Target: a substitution energy of 2.989 eV, within 0.200 eV, among 12 manganese-doped crystals that contain oxygen. Calculations are PBEsol in VASP, one candidate per run.

From earlier calculations I already have the distance to the site's neighbours of each candidate:

| candidate | crystal structure | defect | mean distance to neighbours (Å) |
|---|---|---|---|
| Li2Cr3TeO8 | R-3m | Mn-doped, cell of 28 atoms | 2.0297 |
| AlGaCu2O4 | P-3m1 | Mn-doped, cell of 32 atoms | 1.8861 |
| Sc2SnPbO6 | R3 | Mn-doped, cell of 30 atoms | 2.0405 |
| BaTi2As2O | P4/mmm | Mn-doped, cell of 24 atoms | 1.9683 |
| MgZnO2 | I-42d | Mn-doped, +0.75% biaxial strain in the (001) plane, cell of 32 atoms | 2.0205 |
| BiFeO3 | R3c | Mn-doped, cell of 30 atoms | 1.9587 |
| LiInO2 | I4_1/amd | Mn-doped, cell of 32 atoms | 2.1766 |
| RbCuO | I4/mmm | Mn-doped, cell of 36 atoms | 1.8495 |
| ZnGa2O4 | spinel | Mn-doped, cell of 28 atoms | 2.0088 |
| MgZn4CdO6 | Pmm2 | Mn-doped, cell of 24 atoms | 2.0038 |
| Fe3O4 | Fd-3m | Mn-doped, cell of 28 atoms | 1.9463 |
| FeBO3 | R-3c | Mn-doped, cell of 40 atoms | 1.9347 |

Among manganese-doped crystals that contain oxygen, a larger distance to the site's neighbours has mostly gone with a higher substitution energy in earlier results, so I let that guide the choice. The first candidate is Mn-doped MgZnO2, and its substitution energy comes out as 0.478 eV. That is too low, so next is a crystal with a larger distance to the site's neighbours: Mn-doped LiInO2, at 2.1766 Å. It gives 2.852 eV. The result for Mn-doped LiInO2, 2.852 eV, is close enough to 2.989 eV. That took two runs.